We look for a crystal among 11 crystals of space group Fm-3m that contain arsenic with a volume per atom of 23.20 Å³. A deviation of up to 1.00 Å³ is accepted. Each candidate is calculated separately with UPET at the PET-OMat-S level.

For all candidates, the mean atomic mass is known in advance:

```
candidate   mean atomic mass (u)
Cs2RbAsBr6                    91
Cu6PtAs                       81
Rb2KAsF6                      40
Ba2SbAsS6                     66
K3As                          48
Cs3As                        118
Na3As                         36
Ca6SbAsN2                     47
Cs2KAsI6                     114
Li3As                         24
AsF3                          33
```

Earlier results for crystals of space group Fm-3m that contain arsenic show a trend. Those with a higher mean atomic mass mostly have a larger volume per atom. We use this to guide the choice.

1. For Rb2KAsF6, the first candidate, we get 19.76 Å³.
2. This is too low. So we pick a crystal with a higher mean atomic mass: K3As, at 48 u. It gives 34.36 Å³.
3. A straight line through the last two points hits the target near a mean atomic mass of 42 u. The best remaining match is Ca6SbAsN2, at 47 u. Its result is 22.42 Å³.

The result is close enough to the target. So this crystal is the one we wanted.